## Search over biaxial strain in the (001) plane for a given volume per atom of SnO (P4/nmm)

Using CP2K 2026.2 with LDA, a series of runs is made to locate the biaxial strain in the (001) plane at which the volume per atom of SnO (P4/nmm) matches 16.28 Å³ to within 0.04 Å³. The set of permitted settings is limited to -1.6, -0.8, 0, +0.8 and +1.6 %, and any run must use one of these.

A first calculation at 0 % returns 16.68 Å³.

It is known that stretching a crystal usually gives it more volume. With the present value too high, the search therefore moves to -1.6 %, which returns 16.29 Å³. That lies within tolerance of the target of 16.28 Å³, and the search stops after two runs.